For Sn6As3P (R-3m), the pressure giving a lattice parameter a of 9.2637 Å, within 0.0070 Å, was sought. The runs used PBEsol in the unnamed plane-wave code. Runs were available for 0, 0.5, 1 and 2 GPa, and only for these.

The search began at 0 GPa, which gave 9.3384 Å. 0.5 GPa was run next and gave 9.3012 Å. It lay on the side indicated by physics, since pressure usually shortens the lattice parameters and the value so far had been too high. A linear estimate from the last two runs put the target at about 1.00 GPa. The run was made at 1 GPa, the closest setting available, and gave 9.2656 Å. The search ended here, since the result was within the tolerance.